Calculations with PET-OMat-S, run in UPET, were used to find the strain along [1-100] under uniaxial stress that brings the transverse strain of Sr2H3I (P-3m1) to 0.535 %, allowing a deviation of 0.050 %. Calculations for this entry are available only at -2, -1, +1 and +2 %.

The opening run is made at +1 % and comes out at -0.364 %. The value so far is too low, and since a crystal that is stretched in one direction usually shrinks across it, the next setting to try is -2 %, which gives 0.528 %. The result lies within the allowed deviation from the target, so the search ends after two runs.